We want to find the biaxial strain in the (0001) plane at which Zn3AlInO6 (R3m) has an in-plane stress of −2.9 GPa, to within 0.3 GPa. The calculations are done with LDA in VASP. Keep in mind that calculations are possible at -1, -0.5, +0.5 and +1 % and at no other settings.

The starting point is +0.5 %, with a result of 1.4 GPa. Known from physics: more stretching needs more tensile stress. With the current value too high, the search moves to −1 % and obtains −3.1 GPa.

Since this value is within the tolerance, we stop here, after two runs. By interpolation between the runs, the setting for exactly −2.9 GPa is about −0.933 %.